Which biaxial strain in the (001) plane brings the density of MnZnO2 (Pmc2_1) to 4.96 g/cm³? We accept anything within 0.01 g/cm³. To find out, we run optB88-vdW in SIESTA 5.4.2. Nothing between the listed points is computed. The available settings are -3, -2, -1 and 0 %.

First try: 0 %. That gives 4.92 g/cm³. Right now we are too low. From physics, stretching a crystal usually lowers its density. So the next run should use -1 %. That run gives 4.96 g/cm³. This meets the target 4.96 g/cm³ within the tolerance. No more runs are needed.